**Matching a wanted volume per atom within crystals that contain strontium**

The goal is a volume per atom of 14.498 Å³, within 0.500 Å³, found among 12 crystals that contain strontium. The volume per atom of each candidate is calculated in turn with PET-OMAD-S+D3(BJ) in UPET. The mean atomic mass of each candidate is known in advance and listed here.

```
candidate                  mean atomic mass (u)
Sr2ZrTiO6 (Amm2)                           41.0
SrNiO3 (P6_3mc)                            38.9
SrZrO3 (cubic perovskite)                  45.4
Na2SrV4O12 (P4/nbm)                        27.9
Sr2ZrTiO6 (P4/mmm)                         41.0
SrHfO3 (cubic perovskite)                  62.8
SrCl2 (fluorite)                           52.8
Sr2TaBiO6 (R-3)                            66.1
KSrHfBiO6 (F-43m)                          61.0
SrIn2P2 (P6_3/mmc)                         75.8
BaSr2Sn3O9 (P4/mmm)                        54.2
BaSrTi2O6 (I4mm)                           41.7
```

In earlier results for crystals that contain strontium, the volume per atom was mostly larger where the mean atomic mass was higher. This helps decide which candidate to try.

For SrHfO3, the first candidate, the calculation gives 13.526 Å³. The last result sits below the target. Next comes Sr2TaBiO6, with its higher mean atomic mass of 66.1 u, and it gives 14.343 Å³. That matches 14.498 Å³ within the tolerance, so this is our crystal.